Finding a crystal of chosen band gap among crystals that contain zirconium

Among 10 crystals that contain zirconium, the task is to find a crystal whose band gap is 2.23 eV to within 0.09 eV. The band gap is calculated with rVV10, in VASP, candidate by candidate. For each candidate, the mean nearest-neighbour distance from earlier calculations is as follows.

```
candidate                  mean nearest-neighbour distance (Å)
ZrMoSe4 (P-6m2)                                         2.6599
ZrTiSe4 (P2/m)                                          2.6301
ZrSeS (P1)                                              2.6321
Zr2Te3Se (P3m1)                                         2.8869
PbZrO3 (P4mm)                                           2.1630
PbZrO3 (cubic perovskite)                               2.2722
ZrSn3Se8 (P-3m1)                                        2.7705
ZrSe2 (P6_3/mmc)                                        2.7489
ZrGeN2 (R-3m)                                           2.3196
ZrTiPb2O6 (P4mm)                                        2.0655
```

Earlier results suggest that, within crystals that contain zirconium, the band gap is mostly smaller where the mean nearest-neighbour distance is larger. This informs the next choice. First comes Zr2Te3Se. Its band gap is 0.00 eV. That is too low. The next candidate has a smaller mean nearest-neighbour distance: PbZrO3 (cubic perovskite) (2.2722 Å), which gives 2.21 eV. Close enough to 2.23 eV, so this crystal is the one looked for.